## The biaxial strain in the (100) plane that brings YVO4 (I4_1/amd) to a chosen density

At what biaxial strain in the (100) plane does the density of YVO4 (I4_1/amd) reach 4.045 g/cm³, within 0.010 g/cm³? Calculations with PET-OMat-S in UPET answer the question. The calculations could be run only at -2, -1, 0, +1 and +2 %.

A first run at -2 % returns 4.223 g/cm³. A known effect guides the next step: stretching a crystal usually lowers its density. The value so far is too high. So the search moves to -1 %. That run gives 4.161 g/cm³. A linear estimate from the last two runs puts the target near +0.9 %. We run at +1 %, the nearest setting. The result is 4.046 g/cm³. This meets the target closely enough, and the search ends.